At which shear strain between [100] and [001] does the mean nearest-neighbour distance of YbNi2SiGe (I4mm) come to 2.4353 Å, within 0.0020 Å? We run PBE calculations in VASP to find out. At present the workflow accepts just the settings 0, +2.25, +4.5 and +6.75 %.

We begin with a run at 0 %, which gives 2.4663 Å. At the outermost setting the first run gives a value that is too high. The remaining candidates all lie on one side, and the next run, with +4.5 %, gives 2.4462 Å. Drawing a straight line through the last two results, we expect the target at about +6.9 %. The closest setting we can use is +6.75 %, which gives 2.4340 Å. This lies within the tolerance, and the search closes after three runs.